## Crystals that contain indium with a chosen bulk modulus

Which of these 13 crystals that contain indium has a bulk modulus of 60 GPa, within 5 GPa? The bulk modulus is calculated with MACE-MPA-0 in MACE 0.3.16, one candidate at a time.

The table below lists the formation energy of each candidate, taken from earlier calculations.

```
candidate	structure	formation energy (eV/atom)
GaInP2	P3m1	-0.2928
LiInS2	R-3m	-0.8880
In2CdGeO6	P-6m2	-1.4537
YSc3In2P6	C2/m	-0.9022
InPt2As	Pmn2_1	-0.4006
LaInPt	P-62m	-1.0021
Sc2InN3	P-3m1	-1.1929
YSc6InN8	Pmm2	-1.6208
Y2AlInN4	P-4m2	-0.9979
AlIn3O6	R3	-2.0379
Sc3In2N5	I4/mmm	-1.0321
GaIn3Sb2P2	Amm2	-0.1507
AlGaIn6P8	Pm	-0.2803
```

As a guide, earlier results show that crystals that contain indium with a higher formation energy mostly have a lower bulk modulus.

First up is Sc2InN3, with a result of 175 GPa.

To bring the value down, a crystal with a higher formation energy is needed. GaIn3Sb2P2, with a formation energy of -0.1507 eV/atom, gives 50 GPa.

From a straight line through the last two points, the target corresponds to a formation energy of roughly -0.2341 eV/atom. Among the remaining crystals, AlGaIn6P8 with -0.2803 eV/atom comes closest. It gives 71 GPa.

Here the search comes to an end. Going by the rule that guided it and the results in hand, the crystal being sought would have a formation energy between -0.2803 eV/atom and -0.1507 eV/atom. None of the candidates still untried falls there. For reference, the closest result was 50 GPa, obtained for GaIn3Sb2P2.